**The density of states near the Fermi level of crystals that contain niobium and the selection of a candidate**

Calculations with HSE06 in the unnamed plane-wave code were made one candidate at a time to find which of 11 crystals that contain niobium had a density of states near the Fermi level of 0.67 states/eV per atom, with a tolerance of 0.02 states/eV per atom.

Before the search, the mean atomic mass of every candidate was available. These values are listed in the table that follows.

| candidate | mean atomic mass (u) |
|---|---|
| Ta3NbSi2 (Fmm2) | 115.3 |
| Ta2NbSiC4 (P3m1) | 66.4 |
| TaNb4C2N3 (P-6m2) | 61.9 |
| TaNbGe (I4/mmm) | 115.5 |
| NbMoSi (Fmmm) | 72.3 |
| NbNiGe (P6_3mc) | 74.7 |
| Hf3NbN4 (Pmmm) | 85.6 |
| Nb5WMo4 (P4/mmm) | 103.2 |
| TaNbW2 (Heusler) | 160.4 |
| NbAlN2 (P3m1) | 37.0 |
| NbB (Cmcm) | 51.9 |

Earlier results for crystals that contain niobium had shown that those with a higher mean atomic mass mostly had a higher density of states near the Fermi level, and this guided the choice.

The search began with Hf3NbN4, which gave 0.28 states/eV per atom. Since the result was too low, the search moved to TaNbW2, a crystal with a higher mean atomic mass of 160.4 u. Its value was 0.67 states/eV per atom. The crystal examined last was accordingly the one being looked for.